**Tuning the band gap of SiO2 (rutile) by pressure**

The aim is to find the pressure that brings the band gap of SiO2 (rutile) to 5.38 eV, to within 0.03 eV. Calculations use PBE in Quantum ESPRESSO. The available settings are 0, 3, 6, 9 and 12 GPa, and runs are limited to these.

At 0 GPa, the first result is 5.07 eV.

Since the opening run used a limiting setting and its value was too low, only one side is left to try. Running 6 GPa next gives 5.39 eV. This lies within the tolerance of the target, so the search ends after two runs.